Crystals that contain arsenic screened for a given Young's modulus

Sought is a crystal among 13 crystals that contain arsenic whose Young's modulus is 64 GPa (within 2 GPa). Candidates are calculated one after the other with PET-OMat-S, using UPET.

For reference, mean nearest-neighbour distance is listed below for all candidates, taken from calculations made earlier.

\begin{tabular}{lrr}
\hline
candidate & structure & mean nearest-neighbour distance (Å) \\
\hline
In8As5P3 & Amm2 & 2.62 \\
Al2GaSb2As & Pm & 2.58 \\
In2AsP & R-3m & 2.80 \\
AlIn4BAs5P & Cm & 2.43 \\
Ta3Nb3As5P & Cm & 2.60 \\
Ga5As4P & R3m & 2.46 \\
In4SbAs2P & Pmm2 & 2.66 \\
Al2InBAs4 & P3m1 & 2.37 \\
AlGa2SbAs2 & Imm2 & 2.54 \\
Ga6As4PN & Pmm2 & 2.29 \\
Al5Ga6InSb9As3 & Cm & 2.62 \\
Cu6AsP3 & R-3m & 2.33 \\
Cs3KAg2As2 & Pm & 3.13 \\
\hline
\end{tabular}

Previous calculations on crystals that contain arsenic mostly show a lower Young's modulus for those with a larger mean nearest-neighbour distance. The search was guided accordingly.

The search is started with Al5Ga6InSb9As3. Its Young's modulus is found to be 72 GPa. Too high a value is found, so the search moves to a larger mean nearest-neighbour distance. For In4SbAs2P, with 2.66 Å, 63 GPa is obtained. The target of 64 GPa is met within the tolerance, so this crystal is the one that was looked for.